Finding the thickness of a film with (001) faces at which Na4SnS4 (P-42_1c) reaches a target minimum direct gap

At what thickness of a film with (001) faces does Na4SnS4 (P-42_1c) reach a minimum direct gap of 2.08 eV, within 0.01 eV? Calculations with WC in SIESTA 5.4.2 can answer that, as follows. Before these calculations, the structures had been relaxed with a different method, PBE. The set of settings is fixed at 3.5, 7, 10.5 and 14 Å, and runs outside that set are not possible.

The first calculation is at 14 Å and yields 2.02 eV. At an end of the range, the first value was too low. There is nothing further out to try, so the search steps inward to 7 Å, where the value is 2.14 eV. With the target between the values at 7 Å and 14 Å, the next setting is 10.5 Å. The result is 2.08 eV. That counts as a match for the target, and the search is finished after three runs.